The question here is at which strain along [010] under uniaxial stress the volume per atom of KPTeH2O3 (Cm) reaches 16.645 Å³, within 0.010 Å³, and calculations with r2SCAN in VASP are used to answer it. Only the settings -1.2, 0, +1.2 and +2.4 % are open to calculation, which means that the value in question has to be located within this fixed set.

The search opens with a run at +1.2 %, which gives 16.559 Å³.

It is known that stretching a crystal usually gives it more volume. With the current value too low, this fixes the side on which the search must continue, and the run with +2.4 % returned 16.640 Å³.

The result falls within the tolerance of the target, and the search is complete after two runs.